Calculations with MACE-MPA-0+D3(BJ), carried out in MACE, are used to find the biaxial strain in the (10-10) plane at which GaIn3Se4 (P3m1) has an in-plane stress of 0.98 GPa, to within 0.10 GPa. At settings other than -2, -1, +1 and +2 %, no runs could be done.

Starting at -2 %, one obtains -1.21 GPa. The current result is too low, and more stretching needs more tensile stress. This fixes the side on which the next setting is chosen. At -1 % the calculation gives -0.59 GPa. A straight line fitted through the two latest points meets the target near +1.5 %. The closest setting available, +2 %, yields 0.97 GPa. The result therefore agrees with the target of 0.98 GPa within the tolerance, and no further run is needed.